For WMoSe4 (Pmmn), the strain along [010] under uniaxial stress was varied to bring the uniaxial stress to 0.662 GPa, within 0.070 GPa. Each run was a MACE-MPA-0+D3(BJ) calculation in MACE 0.3.16. Runs were possible only at the settings -1, -0.5, +0.5 and +1 %, so the calculations were limited to these values.

I started at -1 %, which gave -0.781 GPa.

At this point the value was too low. From physics, more stretching needs more tensile stress. Following this, +0.5 % was run next and gave 0.334 GPa.

A linear estimate based on the last two runs gave about +0.94 %. The run at the nearest available setting, +1 %, gave 0.649 GPa.

As this was close enough to 0.662 GPa, the search was finished.

All the runs described above are listed in the table below, in the order in which they were carried out.

```
strain (%)	uniaxial stress (GPa)
-1	-0.781
0.5	0.334
1	0.649
```